This search covers 8 crystals that contain zinc. The target is a minimum direct gap of 3.13 eV, within 0.10 eV. AM05 calculations in Quantum ESPRESSO are run for one candidate at a time. Structural relaxation was done separately, using LDA. Below, the candidates are listed with their known mean atomic mass.

```
candidate,mean atomic mass (u)
Zn5HgTe6 (P3m1),108
MgZnO2 (R-3m),30
TiZnWO6 (Cm),44
Zn5HgS6 (P3m1),60
Zn5HgSe6 (P3m1),83
MgZn4SeS4 (R3m),49
ScZnAlO4 (R3m),29
ScZnInO4 (R3m),41
```

Earlier results indicate a rule for crystals that contain zinc. Those with a higher mean atomic mass mostly show a smaller minimum direct gap. The search relies on this rule.

1. First, MgZn4SeS4 is calculated. The result is 1.76 eV.
2. The result falls short of the target. So we choose ScZnAlO4, whose mean atomic mass is lower at 29 u. Its result is 3.33 eV.
3. A straight line through the last two results puts the target at a mean atomic mass of about 32 u. Of the crystals left, MgZnO2 comes nearest with 30 u, and it gives 3.13 eV.

This crystal meets the requirement. The search ends after three runs.